Finding the biaxial strain in the (0001) plane that gives GaInAsP (R3m) the wanted mean nearest-neighbour distance

The question is at which biaxial strain in the (0001) plane the mean nearest-neighbour distance of GaInAsP (R3m) reaches 2.4621 Å, within 0.0010 Å. I answered it with PBE calculations in ABINIT 10.8.3. We can only run at -1.5, -0.75, 0, +0.75 and +1.5 %, which means the closest match among those is the best we can report.

First run: +1.5 %, giving 2.4765 Å. The value so far is too high. Since stretching a crystal usually moves its atoms apart, the next setting to try is 0 %, which gave 2.4627 Å. This one is inside the tolerance, which ends the search.